For Al4Sb3As (Cm), the task is to tune the biaxial strain in the (010) plane until the in-plane stress is 1.77 GPa to within 0.20 GPa. The calculations were done with PBE in SIESTA. We can only run at -1.5, -0.75, +0.75 and +1.5 %, which means the closest match among those is the best we can report.

The first run, at +0.75 %, gives 0.84 GPa.

The current value is too low, and more stretching needs more tensile stress. That makes +1.5 % the sensible next step. It gave 1.65 GPa. Good enough, as it's inside the tolerance, and the search ends there.